**Which pressure gives TaVS5 (I4mm) the density we want?**

The task is to find the pressure at which TaVS5 (I4mm) has a density of 3.08 g/cm³, within 0.01 g/cm³, using PBE calculations in GPAW 26.7.0. Not every setting is open to calculation. Runs can be carried out at 0, 1, 2 and 3 GPa only.

Starting at 0 GPa, the calculation gives 2.91 g/cm³. It is well established that pressure raises the density. Given that the current value is too low, 1 GPa is the natural next choice, and it yields 2.96 g/cm³.

Drawing a straight line through the last two results points to roughly 3.4 GPa. The closest setting on offer, 3 GPa, yields 3.08 g/cm³. This lands close enough to the target of 3.08 g/cm³, and the search stops there.

The table below lists every run described above, in the order in which it was made.

| pressure (GPa) | density (g/cm³) |
|---|---|
| 0 | 2.91 |
| 1 | 2.96 |
| 3 | 3.08 |